# Determination of the biaxial strain in the (001) plane at which Mg4Te2SeS (P-42m) attains a specified mean nearest-neighbour distance

For Mg4Te2SeS (P-42m), the biaxial strain in the (001) plane is to be found at which the mean nearest-neighbour distance equals 2.6014 Å within 0.0007 Å. Runs are made with MACE-MPA-0 in MACE. Runs are limited to the following settings: -1, -0.5, 0, +0.5 and +1 %.

The initial run is carried out at 0 % and gives 2.6060 Å.

The current value being too high, the next setting is taken on the side indicated by the fact that stretching a crystal usually moves its atoms apart. At -0.5 %, 2.6028 Å is found.

Since the target was approached but not reached, the search is continued to -1 %, where 2.5995 Å is obtained.

The search ends without a suitable setting. The neighbouring settings -1 % and -0.5 % give results on either side of the target, 2.6014 Å, and both lie outside the tolerance. The nearest result, 2.6028 Å, belongs to -0.5 %. Linear interpolation places the target at about -0.71 %.

A complete record of the runs, arranged in the order of execution, is given in the table below.

```
strain (%)	mean nearest-neighbour distance (Å)
0	2.6060
-0.5	2.6028
-1	2.5995
```